**Finding the share of Hf replaced by Zr that gives HfNiSn (half-Heusler) a target density**

For HfNiSn (half-Heusler), we look for the share of Hf replaced by Zr that gives a density of 8.9 g/cm³ within 0.1 g/cm³, using LDA calculations in Quantum ESPRESSO. The setup permits runs at 0, 25, 50, 75 and 100 %. No intermediate or further settings enter the calculation.

At 50 %, the first calculation yields 9.6 g/cm³. This is too high, and one run does not show which way to go, so we make a second run at 100 %. It gives 8.2 g/cm³. From a linear estimate through the last two points, the target lies at about 75 %. At the nearest setting, 75 %, we find 8.9 g/cm³. That meets the tolerance, so no further run is needed.